Screening crystals that contain iron by Fermi velocity

Target: Fermi velocity of 3.507 ×10⁵ m/s ± 0.060 ×10⁵ m/s among 9 crystals that contain iron. Candidates are calculated one by one with SCAN in GPAW. All geometries come from a prior relaxation with PBEsol. Candidates with their known mean atomic mass:

```
candidate	structure	mean atomic mass (u)
Fe3Sn	Fm-3m	72
MnAlFeAu	F-43m	84
Fe2Pd	I4/mmm	73
FePd	NiAs type	81
FeCoN2	P-4m2	36
FeNi	CsCl type	57
Ga2FePt	P4/mmm	98
FePt	CsCl type	125
Fe3Ni	Cu3Au type	57
```

In earlier results for crystals that contain iron, mean atomic mass and Fermi velocity mostly rise together: a higher mean atomic mass goes with a higher Fermi velocity. The next candidate is chosen on that basis.

Starting with FeCoN2: 3.257 ×10⁵ m/s. Below target. Next is Fe3Ni, with a higher mean atomic mass of 57 u: 3.375 ×10⁵ m/s. A straight line through the last two results puts the target at a mean atomic mass of about 80 u. Nearest remaining: FePd (81 u), which gives 3.532 ×10⁵ m/s. The result is close enough to 3.507 ×10⁵ m/s, and the search ends with this crystal.